Among 11 crystals that contain zinc, we look for a volume per atom of 15.34 Å³. Anything within 0.80 Å³ will do. The volume per atom comes from AM05 calculations in SIESTA, done for one candidate after another. Each candidate's mean atomic mass is known in advance. The table gives it:

```json
[
  {"candidate": "Zn6Te3Se2S (P31m)", "mean atomic mass (u)": 80.4},
  {"candidate": "ZnCd2HgSe2S2 (R3m)", "mean atomic mass (u)": 89.1},
  {"candidate": "Ta2ZnSi (Pmmm)", "mean atomic mass (u)": 113.8},
  {"candidate": "Sr3ZnO4 (Cmmm)", "mean atomic mass (u)": 49.0},
  {"candidate": "Zn2CdHgS4 (Cm)", "mean atomic mass (u)": 71.5},
  {"candidate": "ZnSnPb6Te5Se3 (Amm2)", "mean atomic mass (u)": 143.9},
  {"candidate": "ZnHg4Te5 (I-4m2)", "mean atomic mass (u)": 150.6},
  {"candidate": "Mg3ZnO4 (Pm-3m)", "mean atomic mass (u)": 25.3},
  {"candidate": "ZnGeN2 (R3m)", "mean atomic mass (u)": 41.5},
  {"candidate": "MgZnO2 (Pmn2_1)", "mean atomic mass (u)": 30.4},
  {"candidate": "Zn4Se3S (P-43m)", "mean atomic mass (u)": 66.3}
]
```

For crystals that contain zinc, past results show a trend. When the mean atomic mass is higher, the volume per atom is mostly larger as well. We let this guide the search. Our first calculation is for ZnCd2HgSe2S2. It gives 25.93 Å³. Too high, so the next pick has a lower mean atomic mass. That is MgZnO2, at 30.4 u, and it comes out at 11.97 Å³. Draw a straight line through the last two results. It puts the target at a mean atomic mass of about 44.6 u. Of the candidates left, ZnGeN2 comes nearest, at 41.5 u. It gives 11.66 Å³. ZnGeN2 did not behave as the rule of thumb predicts. Its result lies further from the target. So more than the mean atomic mass is at play. On to the next step. To bring the value up, the next candidate has a higher mean atomic mass: Zn4Se3S (66.3 u). The result is 22.24 Å³. From a straight line through the last two results, we expect the target near a mean atomic mass of 50.1 u. Among those left, Sr3ZnO4 is nearest, with 49.0 u. There we get 15.41 Å³. So this is the crystal that matches the target of 15.34 Å³. The search ends.